**Strain along [001] under uniaxial stress and the mean nearest-neighbour distance of Ge3SnO8 (Cmmm): locating a target value**

Find the strain along [001] under uniaxial stress for which the mean nearest-neighbour distance of Ge3SnO8 (Cmmm) equals 1.8868 Å, within 0.0020 Å. The calculations use r2SCAN+D3(BJ) and run in VASP. The runs can be done at -4.5, -3, -1.5 and 0 %. No other settings are possible.

The first run is at -4.5 %. It gives 1.8753 Å. We have a value that is too low. It is known that stretching a crystal usually moves its atoms apart. This points to -3 % as the next setting. That run gives 1.8860 Å. This meets the target of 1.8868 Å within the tolerance. The search took two runs.